### A search over share of Cl replaced by I for a target lattice parameter a of LiCl (rock salt)

At which share of Cl replaced by I does LiCl (rock salt) have a lattice parameter a of 5.19 Å, within 0.06 Å? We answer this question with PBEsol calculations in Quantum ESPRESSO. Only the settings 0, 25, 50, 75 and 100 % are open to us for calculations.

We start at 50 % and obtain 5.57 Å. We are above the target but cannot yet tell which way to go, so we run at 25 % as well. This gives 5.34 Å. A linear estimate from the last two points puts the target at about 9 %. The closest setting available is 0 %, and it yields 5.06 Å. The target of 5.19 Å lies between the results for 0 % and 25 %, two neighbouring settings, but neither result falls within the tolerance. The closest is 0 %, with 5.06 Å. A straight line between the two results reaches the target at about 12 %.